At which biaxial strain in the (001) plane does the volume per atom of V3Ge (Pm-3n) come to 12.270 Å³, within 0.030 Å³? We answer this with calculations using LDA in CP2K. The settings available for the runs were -4.5, -3, -1.5 and 0 %, and no others.

The search begins at 0 %, with a result of 12.642 Å³.

The value so far is too high. Since stretching a crystal usually gives it more volume, the next setting should lie on the side that corrects this, so we try −3 %, which gives 12.270 Å³.

The result is within the tolerance, so the search is complete after two runs in total.